**CaTiSiO5 (C2/c): mean nearest-neighbour distance as a function of biaxial strain in the (100) plane**

The aim was to find the biaxial strain in the (100) plane at which the mean nearest-neighbour distance of CaTiSiO5 (C2/c) reached 1.7550 Å, within 0.0020 Å. This was determined by calculations with rigid-ion Morse in LAMMPS 22 Jul 2025. Runs were possible only at the following settings: 0, +1.5, +3 and +4.5 %.

The first run, at +3 %, gave 1.7825 Å. The current value was too high, and because stretching a crystal usually moves its atoms apart, the search turned to the side this implied. At 0 % the result was 1.7557 Å. This met the target of 1.7550 Å within the tolerance, and no further runs were made.